### Dependence of the minimum direct gap of Mg2Zn3CdO6 (P3m1) on biaxial strain in the (11-20) plane

At which biaxial strain in the (11-20) plane does the minimum direct gap of Mg2Zn3CdO6 (P3m1) come to 0.97 eV, within a tolerance of 0.01 eV? This is established through calculations with PBE using VASP. Results can be obtained at -1, 0, +1 and +2 %, and at no other settings.

The search begins at 0 %, where the result is 1.18 eV.

The result lies above the target. Since one run alone does not show which way to go, a further calculation follows at +2 %. It yields 0.97 eV. With this result the target of 0.97 eV is met within the tolerance, and the search is complete.